PBE calculations in FLEUR are used to find the strain along the line at right angles to a shortest lattice vector under uniaxial stress at which the minimum direct gap of ZrSn3S8 (single layer) equals 1.240 eV to within 0.002 eV. Runs are available at -1.5, -0.75, 0, +0.75 and +1.5 % and at no other settings.

The search opens with a run at 0 %, which gives 1.208 eV. That is below the target. To learn which way to go we need a second point, and at +0.75 % the result is 1.182 eV. Drawing a straight line through the last two points puts the target near −0.92 %. We run the closest available setting, −0.75 %, and obtain 1.236 eV. The last step went the right way but not far enough, so the next run is at −1.5 %, further on. It gives 1.247 eV. The target of 1.240 eV is bracketed by the results of the adjacent settings −1.5 % and −0.75 %, and neither result lies within the tolerance. This ends the search without a match. The best available is −0.75 %, with 1.236 eV, while a straight line between the two results gives about −1.02 % as the setting that would reach the target.

All runs discussed so far are collected in the following table, in the order they were carried out.

| strain (%) | minimum direct gap (eV) |
|---|---|
| 0 | 1.208 |
| 0.75 | 1.182 |
| −0.75 | 1.236 |
| −1.5 | 1.247 |